I had 14 crystals that contain gallium and wanted one with a formation energy of -0.5784 eV/atom, give or take 0.0300 eV/atom. Using r2SCAN in VASP, I calculated the formation energy for one candidate after another. The table below lists the mean nearest-neighbour distance for every candidate, taken from earlier calculations.

| candidate | structure | mean nearest-neighbour distance (Å) |
|---|---|---|
| AlGa5Sb2As4 | P1 | 2.4846 |
| AlGa2In2Sb5 | C222 | 2.7074 |
| GaIn2B3Sb6 | P3m1 | 2.4374 |
| BaGaSn4 | P3m1 | 3.0695 |
| AlGaFe4O8 | F-43m | 1.8923 |
| AlGa3AsP3 | Cm | 2.3702 |
| AlGaBi2Sb4 | I-42m | 2.7811 |
| Al2GaInSb4 | P-4m2 | 2.6952 |
| Ga4InN5 | I-4m2 | 1.9782 |
| GaBi3Br3 | Pm-3m | 3.0499 |
| CaGa2 | cubic Laves | 2.9455 |
| GaN | P4_2/mnm | 1.9202 |
| Al3Ga2InP6 | P31m | 2.3785 |
| Al3GaSb3As | Amm2 | 2.5760 |

In earlier results for crystals that contain gallium, a larger mean nearest-neighbour distance is mostly paired with a higher formation energy. I used that pattern to decide which candidate to try.

The first candidate is AlGaFe4O8, and its formation energy comes out as -1.9797 eV/atom. Since the value is too low, I chose CaGa2, with a mean nearest-neighbour distance of 2.9455 Å, which is larger. The result is -0.4848 eV/atom. Drawing a straight line through the last two results, I expect the target near a mean nearest-neighbour distance of 2.8796 Å. The closest candidate left is AlGaBi2Sb4, at 2.7811 Å, which gives 0.0970 eV/atom. With AlGaBi2Sb4, the value went the wrong way despite the rule of thumb. Clearly the mean nearest-neighbour distance is not the whole story, and the search continues. Since the value is too high, I chose Al3Ga2InP6, with a mean nearest-neighbour distance of 2.3785 Å, which is smaller. The result is -0.5965 eV/atom. So this is the crystal the search was meant to find.